Screening of crystals of space group P6_3/mmc for a target value of formation energy

Among 12 crystals of space group P6_3/mmc, a crystal with a formation energy of −0.5166 eV/atom ± 0.0600 eV/atom is sought. Candidates are calculated one after another using VASP 6.6.1 at the MS2 level. The candidates and their previously known mean atomic masses are as follows.

\begin{tabular}{lr}
\hline
candidate & mean atomic mass (u) \\
\hline
K3Sb & 59.76 \\
Ti2AlC & 33.68 \\
Na3Sb & 47.68 \\
AlW2C & 101.67 \\
Cr2AlC & 35.75 \\
SiO2 & 20.03 \\
SnO2 & 50.24 \\
MgWN2 & 59.04 \\
ZnSn3 & 105.38 \\
MgMoN2 & 37.07 \\
ZnPb3 & 171.74 \\
MgVN2 & 25.82 \\
\hline
\end{tabular}

Among crystals of space group P6_3/mmc, a higher mean atomic mass has mostly been found together with a higher formation energy in earlier results, and the search is guided accordingly.

Starting with SnO2, a value of −1.3292 eV/atom was obtained. Being below the target, the result points to a higher mean atomic mass. For AlW2C (mean atomic mass 101.67 u), the calculation gave 0.0749 eV/atom. As the last result is too high, K3Sb, with a lower mean atomic mass (59.76 u), was calculated next and gave −0.4129 eV/atom. To bring the value down, the search moved to a lower mean atomic mass: MgWN2, with 59.04 u, gave −0.9870 eV/atom. The search was ended without a match. On the basis of the results so far and the rule that guided the search, the wanted crystal is expected to have a mean atomic mass between 59.04 u and 59.76 u, but none of the untried candidates falls in that range. The closest result was obtained for K3Sb, at −0.4129 eV/atom.